The question was at which biaxial strain in the (001) plane the mean nearest-neighbour distance of In5CuSe8 (P-42m) reached 2.521 Å, within 0.001 Å. I answered it with calculations using PBEsol in GPAW 26.7.0. Runs were possible at -2, -1, 0, +1 and +2 % and at no other settings.

I started at 0 %, which gave 2.526 Å. Since stretching a crystal usually moves its atoms apart and the current value was too high, the next run went to −1 %. That run gave 2.524 Å. From a linear estimate based on the last two runs, the target lay at about −2.5 %. I used −2 %, the nearest setting available, and got 2.522 Å. The result was within the tolerance, which ended the search after three runs.